We wish to determine the strain along [010] under uniaxial stress that brings the density of Ge2N2O (Cmc2_1) to 4.622 g/cm³, to within 0.006 g/cm³. The calculations are made in the unnamed plane-wave code with r2SCAN. The calculations can be carried out only at the following settings: -2, -1, 0, +1 and +2 %.

A first calculation is made at 0 %. The result is 4.554 g/cm³. The current value is too low. From physics we expect the following: stretching a crystal usually lowers its density. Following this, we continue with -1 % and obtain 4.589 g/cm³. A straight line through the last two results reaches the target at about -1.9 %. The nearest available setting is -2 %, which gives 4.625 g/cm³. With 4.625 g/cm³ at -2 %, the target has been met. We needed three runs altogether.